For CuI (zinc blende), which pressure brings the lattice parameter a to 5.955 Å, within 0.004 Å? We calculate it with r2SCAN+D3(BJ), using VASP. Only 0, 0.5, 1 and 2 GPa are possible settings for a run here.

Run one, at 1 GPa: 5.936 Å. The value so far is too low. Since pressure usually shortens the lattice parameters, the next setting to try is 0 GPa, and it gives 5.976 Å. Fit a straight line to the last two results and the target lands at roughly 0.52 GPa. At 0.5 GPa, the nearest setting, we get 5.955 Å. This is close enough to 5.955 Å, within the tolerance. The search ends after three runs.